At which biaxial strain in the (10-10) plane does the minimum direct gap of ZnS (wurtzite) reach 2.11 eV, within 0.01 eV? This is answered here by calculations with PBE+D3(BJ) in GPAW. These calculations start from structures that had already been relaxed with PBE. For reference, the available settings are -1, 0, +1 and +2 %, and no others.

We begin at 0 %, which gives 2.07 eV. The value is below the target, and a single run cannot tell the direction, so we try +1 % next. The result is 1.95 eV.

Reversing direction, the next run is at −1 %, with a result of 2.11 eV. This lies within the tolerance, so the search ends after three runs.